Searching among point defects in crystals that contain nitrogen for a given substitution energy

This search runs through 10 point defects in crystals that contain nitrogen to find a substitution energy of 1.73 eV, allowing 0.20 eV. Calculations with r2SCAN in VASP 6.6.1 are done for one crystal at a time. The change in volume per atom of each candidate is known from earlier calculations and is listed below.

\begin{tabular}{lrrr}
\hline
candidate & crystal structure & defect & change in volume (\%) \\
\hline
Zr2Ti3N5 & R-3m & V-doped, cell of 40 atoms & -0.43 \\
ZrTiN2 & R-3m & W-doped, cell of 28 atoms & 0.17 \\
Zr4Ni2N & Fd-3m & Ti-doped, cell of 28 atoms & -1.47 \\
Sr3CrN3 & P6\_3/m & Fe-doped, cell of 28 atoms & -0.79 \\
ZrHfCN & R3m & Ti-doped, cell of 28 atoms & -1.36 \\
Al5GaN6 & P31m & O-doped, cell of 36 atoms & 1.02 \\
Sr2BrN & R-3m & O-doped, cell of 28 atoms & -1.11 \\
Nb2VCN2 & P-6m2 & Bi-doped, cell of 24 atoms & 6.02 \\
HfWN2 & P-6m2 & Cl-doped, cell of 36 atoms & 2.33 \\
NaSnN & P6\_3mc & In-doped, cell of 24 atoms & 0.83 \\
\hline
\end{tabular}

The choice is guided by earlier results for point defects in crystals that contain nitrogen. In these, a larger change in volume per atom mostly accompanies a higher substitution energy.

The calculation for Fe-doped Sr3CrN3, the first candidate, yields 1.03 eV. Since the value is too low, the search moves to a larger change in volume per atom. V-doped Zr2Ti3N5, with -0.43 %, gives 1.67 eV. The search is complete. This crystal is the one that was looked for.